Out of 12 crystals of space group P3m1, we wanted the one whose effective hole mass is 0.38 mₑ, give or take 0.04 mₑ. Each candidate was calculated in turn with r2SCAN, using VASP.

From earlier calculations, the band gap of each candidate is already known:

```
candidate    band gap (eV)
MgCd7Se2S6            1.28
Be2Hg2SeS3            0.78
Ge3TeSeS              0.58
AlB2SbP2              0.58
MgZnCd2Te4            1.48
ZrHfTiO6              2.30
GaBSbP                0.86
BaTiO3                2.38
NaLiSO                0.45
Mg2Zn4Se3S3           2.27
Al3GaSb2As2           0.36
Mg3Hg3SeS5            0.49
```

Earlier results for crystals of space group P3m1 show that those with a larger band gap mostly have a larger effective hole mass. That gives a sensible way to choose which candidate to try.

Starting with AlB2SbP2, the calculated effective hole mass is 0.28 mₑ. That is too low, so the next candidate should have a larger band gap: Be2Hg2SeS3, with a band gap of 0.78 eV. It gives 0.39 mₑ. This crystal is the answer, since its result is within the tolerance of the target.